**Search among crystals that contain tungsten for a given maximum zone-centre phonon frequency without LO shift**

Search among 14 crystals that contain tungsten for a maximum zone-centre phonon frequency without LO shift of 303 cm⁻¹, tolerance 20 cm⁻¹. Each candidate run separately with MACE-MPA-0 in MACE.

Below is the mean nearest-neighbour distance for every candidate, taken from earlier calculations.

| candidate | structure | mean nearest-neighbour distance (Å) |
|---|---|---|
| Al7CoW4 | Imm2 | 2.6118 |
| CoRu2W | P4/mmm | 2.6622 |
| InAgW2O8 | I-4 | 1.9301 |
| Hf2TiWN4 | P2/m | 2.1859 |
| ZrVW2N2 | Amm2 | 2.0488 |
| Al7Rh3WMo | P312 | 2.6328 |
| TaWGe4 | P4/mmm | 2.7414 |
| Zr4W3MoSi8 | Pm | 2.4931 |
| WMoB2 | I-4m2 | 2.1049 |
| Hf2WMoSi8 | C222 | 2.5932 |
| MnCo2WP2 | Pmn2_1 | 2.2571 |
| TaW2Si5Ge | Cm | 2.6319 |
| Ta4W4SiCN4 | C222 | 2.1202 |
| NbW2MoC4 | Cmm2 | 2.1992 |

Among crystals that contain tungsten, earlier results link a larger mean nearest-neighbour distance to a lower maximum zone-centre phonon frequency without LO shift in most cases. The choice follows this. Run 1 is TaW2Si5Ge. Its maximum zone-centre phonon frequency without LO shift comes out at 372 cm⁻¹. Over target, so larger mean nearest-neighbour distance next. Candidate TaWGe4, mean nearest-neighbour distance 2.7414 Å. Result: 251 cm⁻¹. Linear estimate: mean nearest-neighbour distance near 2.6943 Å. Nearest remaining candidate is CoRu2W, at 2.6622 Å. Got 193 cm⁻¹. Result for CoRu2W went the wrong way. Mean nearest-neighbour distance alone does not decide it. Continuing. Under target, so smaller mean nearest-neighbour distance next. Candidate Al7Rh3WMo, mean nearest-neighbour distance 2.6328 Å. Result: 295 cm⁻¹. So this crystal meets the target of 303 cm⁻¹. Search finished after four runs.